**Dependence of the density of LiTi3O4 (Cmmm) on pressure**

Calculations with r2SCAN in the unnamed plane-wave code are used to find the pressure at which LiTi3O4 (Cmmm) attains a density of 5.121 g/cm³, to within 0.020 g/cm³. Runs can be carried out at 0, 5, 10, 15 and 20 GPa, and at no other setting.

The search begins at 0 GPa, where the result is 4.899 g/cm³.
Physical reasoning fixes the next step. The present value is too low, and pressure raises the density, so the search continues with 5 GPa, giving 5.013 g/cm³.
A linear estimate from the last two results places the target near 9.7 GPa. The closest setting available, 10 GPa, yields 5.119 g/cm³.
With the result inside the tolerance, the search is complete after three runs.